Pd (fcc): share of Pd replaced by Au required for a target Debye temperature

The task is to find the share of Pd replaced by Au that brings the Debye temperature of Pd (fcc) to 150 K, within 7 K, with PBEsol calculations in Quantum ESPRESSO. No settings other than 0, 50, 75 and 100 % were accessible to the calculations.

The first run, at 75 %, gives 170 K. Since the value is too high and one run leaves the direction open, the next run is at 100 %, giving 150 K. The result meets the target of 150 K within the tolerance, so the search stops here.